Tuning the minimum direct gap of TaNb2VO10 (Pm) by strain along [010] under uniaxial stress

Goal: find the strain along [010] under uniaxial stress at which the minimum direct gap of TaNb2VO10 (Pm) reaches 1.949 eV, within 0.009 eV. Calculated with PBEsol+U in SIESTA 5.4.2. Geometry came from an earlier relaxation with r2SCAN, not with the method used here. The available settings are -2, -1, 0, +1 and +2 %. Nothing in between can be run.

Initial setting +1 %. Got 1.881 eV. Too low. Probe at −1 % to find the direction. It gives 1.974 eV. From a straight line through the last two results: about −0.5 %. Nearest setting, 0 %, gives 1.927 eV. Target 1.949 eV sits between −1 % and 0 %. No available setting in between. Neither result is within the tolerance. Closest: 0 %, 1.927 eV. Straight-line estimate for the target: about −0.5 %.